Setting the volume per atom of MnIrSb (half-Heusler) through the biaxial strain in the (111) plane

Using PBEsol in GPAW, I looked for the biaxial strain in the (111) plane that brings the volume per atom of MnIrSb (half-Heusler) to 18.617 Å³, to within 0.020 Å³. Keep in mind that we can run it at 0, +0.75, +1.5 and +2.25 %, and at no other setting.

At 0 %, the first calculation gave 18.222 Å³. Up to now the value is too low. It is known that stretching a crystal usually gives it more volume. Following that, the search moves on to +0.75 %, where the result is 18.349 Å³. Drawing a straight line through the last two results puts the target at roughly +2.33 %. The closest setting I could use was +2.25 %, and it gave 18.609 Å³. This result is close enough to 18.617 Å³, so no further runs are needed. The search took three runs in total.